Search for a target minimum direct gap among crystals of two elements

Among 12 crystals of two elements, the one with a minimum direct gap of 2.3 eV, within 0.1 eV, is sought. Candidates are calculated one after another with LDA, using CP2K 2026.2. The crystal structures were relaxed beforehand with PBE, a different method from the one used for these values.

The table below lists each candidate together with its mean atomic mass, which is already known.

```
candidate	structure	mean atomic mass (u)
ZrO2	P2_1/c	41.1
GaN	wurtzite	41.9
SiC4	R3m	15.2
P2Te3	Pnma	88.9
Ge3N4	P6_3/m	39.1
Si3N4	I-43d	20.0
GeC4	R3m	24.1
PbS	P6_3mc	119.6
La2O3	Ia-3	65.2
TiO2	I4_1/amd	26.6
Ga2O3	C2/m	37.5
CuP2	P2_1/c	41.8
```

The choice was guided by a trend found in earlier results for crystals of two elements: where the mean atomic mass is higher, the minimum direct gap is mostly smaller.

Starting with Ge3N4, the calculated value is 1.8 eV.

Since the result is too low, GeC4 is chosen next for its lower mean atomic mass of 24.1 u. Its calculated value is 2.3 eV.

This crystal is therefore the one sought.